Target: a density of states near the Fermi level of 0.16 states/eV per atom, within 0.02 states/eV per atom, among 12 crystals that contain tungsten. Each candidate is calculated in turn with r2SCAN in VASP. Relaxation of the structures was done earlier, with PBEsol, a different method. The mean atomic mass of each candidate is already known and is listed below.

```
candidate,structure,mean atomic mass (u)
GaW3N,Pm-3m,127
WGeO5,Amm2,48
WMoN2,P-6m2,77
HfTaWN3,Imm2,98
WAs2,I4/mmm,111
Al5PtW2,P4/mmm,87
IrWO4,Cmmm,73
TaWMo2As4,P-6m2,107
W2Mo3,C2/m,131
ZrW2Si2,I4/mmm,103
RbW2O6,Fm-3m,61
K2ZrWS6,P4/mmm,55
```

Earlier results for crystals that contain tungsten show that those with a higher mean atomic mass mostly have a higher density of states near the Fermi level. This was used to guide the choice. For WAs2, taken first, the density of states near the Fermi level is 0.61 states/eV per atom. The result is too high, so a crystal with a lower mean atomic mass is taken next: RbW2O6, with 61 u. It gives 0.15 states/eV per atom. This crystal is the one sought, and the search ends.